Finding the biaxial strain in the (100) plane at which WP2 (Cmc2_1) reaches the wanted volume per atom

The task was to find, by calculation with MACE-MPA-0 in MACE, the biaxial strain in the (100) plane at which WP2 (Cmc2_1) has a volume per atom of 14.98 Å³ within 0.04 Å³. I should say that runs are possible at -2, -1, 0, +1 and +2 % and at nothing in between.

I started at 0 %, which gave 14.60 Å³. Up to now the value is too low. It is known that stretching a crystal usually gives it more volume. Following that, the search moves on to +1 %, where the result is 14.79 Å³. Going by a straight line through the last two points, the target should be reached near +2.0 %. The nearest available setting, +2 %, gave 14.98 Å³. This result is close enough to 14.98 Å³, so no further runs are needed. The search took three runs in total.